### Searching crystals that contain tellurium for a given band gap

Which of 13 crystals that contain tellurium has a band gap of 2.40 eV? A deviation of up to 0.09 eV is accepted. The band gap is computed with PBE in ABINIT 10.8.3, for one crystal after another. Structure relaxation was done in a separate step with LDA. The search uses the known mean atomic mass of each candidate, given below.

| candidate | structure | mean atomic mass (u) |
|---|---|---|
| Hg2TeSe | P3m1 | 152 |
| GaInAg2Te4 | I-4 | 114 |
| Cs2TeCl6 | Fm-3m | 67 |
| Hg6TeSe3S2 | P3m1 | 136 |
| CsSc3Au2Te6 | C2/m | 119 |
| Zn6TeSe3S2 | P3m1 | 68 |
| HgPbTeSe | P3m1 | 154 |
| GaAgTe2 | I-42d | 108 |
| SnPbTeSe | P3m1 | 133 |
| Mg6TeSe3S2 | P3m1 | 48 |
| Cd2TeS | P-4m2 | 96 |
| Zn2TeSe | P3m1 | 84 |
| Tl2TeCl6 | Fm-3m | 83 |

The choice of candidates is guided by earlier results for crystals that contain tellurium. In these, the band gap is mostly smaller when the mean atomic mass is higher.

1. GaInAg2Te4 is calculated first. It gives 0.37 eV.
2. This result is too low. The next candidate therefore has a lower mean atomic mass. It is Cs2TeCl6, with a mean atomic mass of 67 u. Its result is 2.44 eV.

Its result matches the target of 2.40 eV within the tolerance. This crystal is the one sought.